The band gap should be 1.2 eV, within 0.1 eV. Candidates: 11 crystals of three elements, calculated in turn with AM05 in VASP.

The mean atomic mass is already known for every candidate:

```
candidate                  mean atomic mass (u)
ScNbO4 (Cmmm)                                34
K2PbO3 (Cmcm)                                56
NiPtSi2 (Pmn2_1)                             77
BaZrO3 (cubic perovskite)                    55
KNbO3 (cubic perovskite)                     36
ZrTiO2 (P321)                                43
GaInSe2 (Pmn2_1)                             86
Zr3TiO8 (Pm-3m)                              37
Sn2SeS (P4/mmm)                              87
Al3AsP2 (P3m1)                               36
Nb6BiSb (Pm-3)                              111
```

Among crystals of three elements, a higher mean atomic mass has mostly gone with a smaller band gap in earlier results. The search uses this to pick candidates.

1. BaZrO3 is calculated first and gives 3.1 eV.
2. Too high. Sn2SeS, whose mean atomic mass is 87 u, is higher in mean atomic mass and gives 0.0 eV.
3. Linear estimate: target near mean atomic mass 75 u. NiPtSi2, at 77 u, is closest among those left and gives 0.0 eV.
4. To bring the value up, K2PbO3 is chosen for its lower mean atomic mass (56 u). Result: 1.2 eV.

That is within the tolerance around the target of 1.2 eV, so this crystal is the answer. The search took four runs.